## Selecting one of the films that contain germanium by its ionisation energy

Which of 8 films that contain germanium has an ionisation energy of 5.084 eV, within 0.200 eV? We calculate the ionisation energy with HISS in the unnamed code, one candidate at a time. The atomic positions and cells were first relaxed with HSE06. We already know the band gap of every candidate from earlier calculations. Here they are.

| candidate | crystal structure | film | band gap (eV) |
|---|---|---|---|
| GeN2(001) | Pa-3 | 11.7 Å | 2.96 |
| Ga2GeTe(110) | I-42d | 16.8 Å | 1.32 |
| Ca2Ge3O8(110) | C2/m | 15.4 Å | 5.83 |
| In2GeTe(110) | I-42d | 4.5 Å | 1.96 |
| GeO2(101) | P4_12_12 | 8.2 Å | 6.29 |
| K2Ge2Pb2O7(10-10) | P-3 | 10.0 Å | 4.02 |
| Ag2GeTeS2(010) | Imm2 | 17.8 Å | 1.46 |
| SrGeF6(110) | Fm-3m | 14.9 Å | 8.12 |

Earlier results for films that contain germanium give a useful rule. A larger band gap mostly comes with a higher ionisation energy. So the band gap guides the choice. We start with Ca2Ge3O8(110). The result is 8.575 eV. The result is above the target. Next: a crystal with a smaller band gap, namely In2GeTe(110) (1.96 eV). Result: 5.498 eV. A straight line through the last two results reaches the target at a band gap near 1.44 eV. The closest candidate still left is Ag2GeTeS2(010) (1.46 eV), which gives 5.855 eV. The result for Ag2GeTeS2(010) moved away from the target. This goes against the rule of thumb. So band gap is not all that counts. The search goes on. Since the result is too high, we choose a crystal with a smaller band gap. This is Ga2GeTe(110), at 1.32 eV. Its result is 5.133 eV. That matches the target. The search stops here.